## Tuning the density of ZnSiSbAs (R3m) through the biaxial strain in the (0001) plane

The task was to set the biaxial strain in the (0001) plane so that ZnSiSbAs (R3m) had a density of 4.84 g/cm³, within 0.01 g/cm³. Calculations with SevenNet-l3i5 in SevenNet answered it. The answer had to come from runs at -1, -0.5, 0, +0.5 and +1 %. Those were the only settings allowed.

A first run at −0.5 % came out at 4.81 g/cm³. So far the result was too low. It is known that stretching a crystal usually lowers its density. That pointed to −1 % as the next setting. The run gave 4.84 g/cm³. That fell within the tolerance. No further run was needed.